## Finding the biaxial strain in the (001) plane that gives NaCl (rock salt) a chosen volume per atom

The task is to find the biaxial strain in the (001) plane that brings the volume per atom of NaCl (rock salt) to 22.79 Å³, within 0.09 Å³. Each run is a PBE calculation in SIESTA. Only the settings -2.4, -1.2, 0, +1.2 and +2.4 % are open to us.

The starting point is 0 %. There the value is 23.26 Å³.

At this point the value is too high. A known fact helps here: stretching a crystal usually gives it more volume. It points the search toward -1.2 %. The value for -1.2 % is 22.83 Å³.

This falls within the tolerance. No further runs are needed.